Adjusting strain along [010] under uniaxial stress to obtain a given mean nearest-neighbour distance for Ga2BP3 (Cmc2_1)

Aim: the strain along [010] under uniaxial stress that brings the mean nearest-neighbour distance of Ga2BP3 (Cmc2_1) to 2.1025 Å, within 0.0006 Å. Method: PET-OMAD-S in UPET 0.3.1. The set of settings I can compute is fixed to -1.5, -0.75, 0, +0.75 and +1.5 %, and no other setting can be checked.

At 0 %, the first calculation yields 2.0978 Å. The result so far is too low. Since stretching a crystal usually moves its atoms apart, I move to +0.75 %, which gives 2.1001 Å. Drawing a straight line through the last two runs puts the target at roughly +1.53 %. I take +1.5 %, the nearest available, and get 2.1023 Å. This is within the tolerance, so I stop here.